**Searching among crystals of two elements for a crystal with a chosen Debye temperature**

Among 12 crystals of two elements, one with a Debye temperature of 507.8 K within 10.0 K is sought. The calculations use PBE in SIESTA 5.4.2, one candidate at a time. From earlier calculations, volume per atom is already known for each candidate:

```
candidate,volume per atom (Å³)
NbW (CsCl type),17.1
ScP (rock salt),18.8
LaS (rock salt),25.8
Mg3Hg (Cu3Au type),20.9
SrCa3 (Cu3Au type),43.1
CdSe (zinc blende),29.9
MgAl (WC type),19.5
PtSb2 (Pa-3),23.8
AlN (zinc blende),10.7
LaMg (CsCl type),31.2
ScN (zinc blende),14.6
HfPt (CsCl type),18.5
```

Guiding the choice is a rule from earlier results for crystals of two elements: as volume per atom rises, Debye temperature mostly falls. For the first candidate, CdSe, the Debye temperature comes out at 175.5 K. The value lies below the target. A candidate with a smaller volume per atom is needed. NbW, at 17.1 Å³, gives 313.7 K. Since the result is too low, AlN is chosen next for its smaller volume per atom of 10.7 Å³, and it gives 914.3 K. From the last two results, a straight line points to a volume per atom of about 15.0 Å³. Closest to that is ScN, with 14.6 Å³, which gives 509.4 K. The search is complete after four runs, since this crystal meets the target.